This part looks for a crystal among 14 crystals of space group Cmcm whose volume per atom is 12.590 Å³, with a tolerance of 1.000 Å³. Candidates are calculated one after the other with PBE, using VASP.

Before the search starts, the mean atomic mass of each candidate is known. The values are given below.

| candidate | mean atomic mass (u) |
|---|---|
| Sr | 87.6 |
| SiBi2Te5 | 135.5 |
| KF | 29.0 |
| Ru | 101.1 |
| GaH | 35.4 |
| HfSi3O2 | 49.1 |
| Pd | 106.4 |
| Mg5SiN2 | 22.2 |
| Ga2Sb | 87.1 |
| TiAl | 37.4 |
| Os | 190.2 |
| MgF | 21.7 |
| AlN | 20.5 |
| SiCN | 18.0 |

The choice of candidates was guided by a trend seen in earlier results for crystals of space group Cmcm: those with a higher mean atomic mass mostly have a larger volume per atom. Starting with Ga2Sb, the volume per atom comes out as 24.838 Å³. The value is too high. The next choice is therefore GaH, which has a lower mean atomic mass of 35.4 u, and its result is 12.327 Å³. The result is within the tolerance, which means this crystal is the answer, found after two runs.